The biaxial strain in the (0001) plane is varied for WC (WC type). The aim is a strain normal to the plane of -0.21 %, with a tolerance of 0.04 %. VASP computes each run with PBE. The search is limited to the settings -1, -0.5, +0.5 and +1 %.

The first run is at -1 %. It gives 0.37 %. The value so far is too high. We know that a crystal that is stretched in a plane usually gets thinner across it. The next setting is therefore +0.5 %. It gives -0.18 %. The result is close enough to -0.21 %. No further run is needed.